Using VASP 6.6.1 with PBEsol, we calculate the Young's modulus of 10 crystals that contain silver one at a time, until one reaches 54 GPa within 5 GPa. From earlier calculations, the formation energy of every candidate is already known:

| candidate | structure | formation energy (eV/atom) |
|---|---|---|
| InAg2Au | P4/mmm | −0.1153 |
| AlAgSeS | I2_12_12_1 | −0.6627 |
| TiAlAg | I4mm | −0.2379 |
| Cs2AgAuO2 | Fmmm | −0.8507 |
| In3AgP2Te2 | P-4m2 | −0.1872 |
| LiAg2Sn | Heusler | −0.2555 |
| Co2Ag | I4/mmm | 0.2713 |
| RbKAlAgF6 | F-43m | −2.7912 |
| Ca3Ag3AsP2 | P-6 | −0.8056 |
| Ag2AuPd | P-6m2 | −0.0421 |

Among crystals that contain silver, a higher formation energy has mostly gone with a higher Young's modulus in earlier results, and the search uses this as a guide. Starting from InAg2Au, the calculated Young's modulus is 72 GPa. The value lies above the target. Next is LiAg2Sn, whose formation energy of −0.2555 eV/atom is lower, and it gives 58 GPa. Here the search ends, since this is the crystal that was looked for.